I wanted to find the biaxial strain in the (100) plane at which Al2CuIr (P4/mmm) has a Fermi velocity of 6.278 ×10⁵ m/s, give or take 0.040 ×10⁵ m/s, and used PBE in ABINIT to get there. My runs are limited to -3, -2, -1 and 0 %, with nothing in between.

First I tried -3 %. That gives 5.549 ×10⁵ m/s. A run at one limit of the range gave a value that is too low. The search can only move inward from there. Next comes -2 %, with a result of 5.735 ×10⁵ m/s.

Right direction, not far enough. Going on to -1 % gives 6.251 ×10⁵ m/s. This is close enough to 6.278 ×10⁵ m/s, so no further runs were needed.